## CsCl (CsCl type): volume per atom as controlled by biaxial strain in the (111) plane

Target: a volume per atom of 33.385 Å³ ± 0.040 Å³ for CsCl (CsCl type). The setting varied is biaxial strain in the (111) plane, and each run is a PBEsol calculation in VASP. The available settings are limited to -1, -0.5, 0, +0.5 and +1 %.

Starting at 0 %, the value obtained is 33.739 Å³.

The current value is too high, and stretching a crystal usually gives it more volume. The search therefore continued with -0.5 %, which produced 33.545 Å³.

From a linear estimate the target should lie at roughly -0.91 %. The run is made at -1 %, the closest available setting, and returns 33.364 Å³.

That lies close enough to 33.385 Å³, and the search stops after three runs.